# Finding the pressure that gives Nb2SiC (Pmmn) a target lattice parameter a

The lattice parameter a of Nb2SiC (Pmmn) depends on the pressure, and the task is to find the setting at which it equals 3.083 Å within 0.003 Å. All calculations use PET-MAD-S 1.6 in UPET. Runs can be carried out only at 0, 3, 6 and 12 GPa, so the answer has to be found among these settings.

At 0 GPa, the first run gives a value of 3.137 Å. So far the value is too high. Since pressure usually shortens the lattice parameters, the next setting should lie on the side that corrects this, and 3 GPa was chosen. It gave 3.124 Å. Drawing a straight line through the last two runs places the target near 12.5 GPa. The closest setting that can be used is 12 GPa, and there the result is 3.084 Å. The value now agrees with the target of 3.083 Å within the tolerance, and the search is complete after three runs.

All runs described in this section appear in the following table, listed in the sequence in which they were made.

| pressure (GPa) | a (Å) |
|---|---|
| 0 | 3.137 |
| 3 | 3.124 |
| 12 | 3.084 |